At which pressure does the density of B2PN (Amm2) reach 2.401 g/cm³, within 0.009 g/cm³? We answer this with r2SCAN+D3(BJ) calculations in VASP 6.6.1. We can only run the calculations at 0, 1, 2 and 3 GPa.

The search opens with a run at 2 GPa, which gives 2.349 g/cm³.
The value so far is too low. Since pressure raises the density, we move to 3 GPa, which gives 2.400 g/cm³.
This is within the tolerance, so the search ends here.